The question here is which of 10 crystals that contain carbon has a band gap of 3.33 eV, to within 0.20 eV. I calculated the band gap of the candidates one after another with B3LYP, using the unnamed plane-wave code. I took the crystal structures from earlier relaxations performed with PBE.

The candidates and their known mean atomic masses are shown in the table below.

| candidate | mean atomic mass (u) |
|---|---|
| NiCO3 (R-3c) | 23.7 |
| Si6PbC7 (R3m) | 32.8 |
| HfSi6C7 (R3m) | 30.8 |
| Si6GeC7 (R3m) | 23.2 |
| CO2 (P4_12_12) | 14.7 |
| MnCO3 (R-3c) | 23.0 |
| FeCuC2O6 (R-3) | 23.9 |
| CoCO3 (R-3c) | 23.8 |
| ZrSi6C7 (R3m) | 24.6 |
| SiC (zinc blende) | 20.0 |

Earlier results for crystals that contain carbon show that those with a higher mean atomic mass mostly have a smaller band gap. I used this trend to guide the choice of candidates. The search opened with ZrSi6C7, which yielded 1.99 eV. That is too low. Moving to a lower mean atomic mass, I calculated Si6GeC7, whose mean atomic mass is 23.2 u, and found 3.25 eV. This crystal is therefore the one I was looking for.